## Films that contain oxygen with a prescribed ionisation energy

Search among 11 films that contain oxygen for an ionisation energy of 8.9 eV, within 0.1 eV. Each candidate is calculated separately with HSE06, using VASP 6.6.1. Before these calculations, the structures were relaxed with PBE.

For each candidate, the band gap is already available from previous calculations:

| candidate | crystal structure | film | band gap (eV) |
|---|---|---|---|
| ZnCdO2(11-20) | P3m1 | 6.9 Å | 2.2 |
| SnO2(100) | rutile | 9.7 Å | 2.9 |
| SiGeO4(010) | P2_12_12 | 4.7 Å | 5.5 |
| Cu3AuSO(11-20) | R3m | 13.1 Å | 2.2 |
| V2Sn3O10(001) | – | 8 Å, V at the surface | 3.2 |
| GeO2(0001) | P3_221 | 9.6 Å | 5.1 |
| TiO2(10-11) | P3_121 | 7.8 Å | 4.9 |
| Mg2ZnO3(001) | Immm | 9.1 Å | 2.8 |
| ZrHfO4(100) | Cmmm | 10.3 Å | 4.2 |
| WO3(11-20) | P6/mmm | 12.4 Å | 1.1 |
| ZnO(11-20) | wurtzite | 9.9 Å | 2.8 |

Within films that contain oxygen, earlier results show that candidates with a larger band gap mostly have a higher ionisation energy. The next candidate is chosen accordingly.

The first candidate is Cu3AuSO(11-20). Its ionisation energy comes out at 6.0 eV.

Since the value is below the target, we move to a larger band gap and take GeO2(0001), whose band gap is 5.1 eV. The result is 9.6 eV.

A straight line through the last two results puts the target at a band gap of about 4.5 eV. Of the remaining candidates, ZrHfO4(100) comes nearest (4.2 eV). It gives 8.0 eV.

Fitting a straight line to the last two results gives a band gap of roughly 4.7 eV. Of those left, TiO2(10-11) (4.9 eV) is nearest, and its value is 8.9 eV.

This is the crystal that was looked for. The search took four runs.